Dependence of the density of Si3Ge3N8 (C2) on the biaxial strain in the (001) plane

Calculations with PBEsol, performed in VASP 6.6.1, are used to find the biaxial strain in the (001) plane at which Si3Ge3N8 (C2) has a density of 4.855 g/cm³, allowing a deviation of 0.020 g/cm³. Calculations are available only at the settings -3, -1.5, 0, +1.5 and +3 %.

The search begins at +3 %, where the result is 4.523 g/cm³. At this stage the value was too low. It is known that stretching a crystal usually lowers its density. The search therefore turned to +1.5 %, and the result was 4.617 g/cm³.

A straight line fitted to the previous two runs crosses the target at about -2.3 %. The next calculation uses the closest available setting, -3 %, and yields 4.922 g/cm³. From the last two runs, a linear estimate puts the target at roughly -2.0 %. At -1.5 %, the nearest setting available, the result is 4.816 g/cm³. No available setting meets the tolerance. The settings -3 % and -1.5 % are neighbours, and the target of 4.855 g/cm³ lies between their results, but neither result is close enough. The closer of the two is -1.5 %, with 4.816 g/cm³. A straight line between the two results reaches the target at about -2.1 %.